### Finding the strain along [110] under uniaxial stress that gives BaSrHf2O6 (P4/mmm) the wanted density

Using r2SCAN in VASP, we search for the strain along [110] under uniaxial stress that gives BaSrHf2O6 (P4/mmm) a density of 7.981 g/cm³, within 0.008 g/cm³. The settings available for the runs were -1, 0, +1 and +2 %, and no others.

Our first run is at +1 %, and it comes out at 7.926 g/cm³. The value so far is too low. Since stretching a crystal usually lowers its density, the next setting should lie on the side that corrects this, so we try -1 %, which gives 8.004 g/cm³. The straight line through the last two points meets the target at roughly -0.4 %. At 0 %, the closest available setting, the result is 7.965 g/cm³. The settings -1 % and 0 % are neighbours, and the target of 7.981 g/cm³ lies between their results, yet neither result falls within the tolerance. The closer of the two is 0 %, with 7.965 g/cm³. A straight line between the two results reaches 7.981 g/cm³ at about -0.4 %.

All of the runs described above are gathered in the table that follows, in the order they were made.

| strain (%) | density (g/cm³) |
|---|---|
| 1 | 7.926 |
| -1 | 8.004 |
| 0 | 7.965 |